### Selection of a crystal by minimum direct gap from crystals that contain aluminium

The target was a minimum direct gap of 0.70 eV, within 0.10 eV, among 11 crystals that contain aluminium. Each candidate was calculated separately with PBEsol in VASP.

The volume per atom of each candidate was known from earlier calculations and is listed in the table below.

```
candidate	structure	volume per atom (Å³)
RbKAl2Cl8	Cmmm	25.9
Al2Ga3As2P3	R3m	21.2
AlH3	Pnnm	9.5
Al2SeS	Pmn2_1	24.2
Al3InO6	C2/m	10.8
NbAlSiGeO8	I-4m2	10.1
LaAlP2	P3m1	27.0
Mg2AlCuSe4	I-42m	23.7
Al2Ga2AsP3	Fmm2	20.9
Sc2Al3InN6	Amm2	10.1
GaAlSb2	Pmn2_1	29.0
```

Among crystals that contain aluminium, a larger volume per atom had mostly gone with a smaller minimum direct gap in earlier results, and the candidates were chosen accordingly.

1. The search started with Sc2Al3InN6, for which the result was 1.64 eV.
2. The result exceeded the target, and Al2Ga2AsP3, whose volume per atom was 20.9 Å³, was chosen for its larger volume per atom. It gave 1.47 eV.
3. This was too high, so a crystal with a larger volume per atom came next: RbKAl2Cl8, with 25.9 Å³. It gave 3.67 eV.
4. Against the rule of thumb, the result for RbKAl2Cl8 lay further from the target than before. The volume per atom thus did not account for everything, and the search proceeded. Since the value was above the target, the search moved to a larger volume per atom with GaAlSb2, at 29.0 Å³, which gave 0.66 eV.

With this result, the crystal that had been sought was found after four runs.